## Searching crystals that contain nitrogen for a target minimum direct gap

Which of 13 crystals that contain nitrogen has a minimum direct gap of 1.7 eV, within 0.1 eV? The minimum direct gap is calculated with r2SCAN in the unnamed plane-wave code, one candidate at a time. Before these calculations, the structures had been relaxed with another method, PBE.

The mean atomic mass of each candidate is already known and is listed in the table below.

```
candidate    structure  mean atomic mass (u)
Al2Ga3InN6       P-4m2                 38.50
Sc7InN8           C2/m                 33.85
HfSi5N8             Pm                 30.78
Si5PbN8             Pm                 32.83
Al3In2BN6           Cm                 33.79
ZrSi5N8            I-4                 24.55
Y2AlGa2InN6         P1                 45.26
Si3Ge3N8            Cc                 29.59
ZnAl6SiN8           Pm                 22.96
InAlN2            P3m1                 42.45
ScAlIn2N4           Cm                 44.70
Sc3Al2N5          C2/m                 25.89
GaIn3N4             Cm                 58.78
```

Within crystals that contain nitrogen, the minimum direct gap has mostly been smaller where the mean atomic mass is higher, according to earlier results. This rule, limited to crystals that contain nitrogen, steers the choice of candidates. For ZrSi5N8, the first candidate, the calculated minimum direct gap is 3.8 eV. Since the result lies above the target, we turn to a crystal with a higher mean atomic mass. This is InAlN2, at 42.45 u, and it gives 0.6 eV. A linear estimate through the last two results gives a mean atomic mass of about 36.30 u. Next is Al2Ga3InN6, with 38.50 u, the closest among the remaining candidates. The result is 1.7 eV. This crystal is the one that was looked for, so the search ends here.